### Li2TiGeO5 (P4/nmm): lattice parameter c against pressure

We seek the pressure at which Li2TiGeO5 (P4/nmm) has a lattice parameter c of 4.10 Å, to within 0.02 Å. The lattice parameter c is calculated with PBEsol using VASP 6.6.1. Consider only 0, 5, 10 and 15 GPa, since runs at any other setting are not possible here.

A first calculation at 0 GPa gives 4.42 Å. With the value too high, the next setting is chosen on the side indicated by the fact that pressure usually shortens the lattice parameters. This is 10 GPa, and the result is 4.11 Å. Since this agrees with the target 4.10 Å within the tolerance, the search stops here.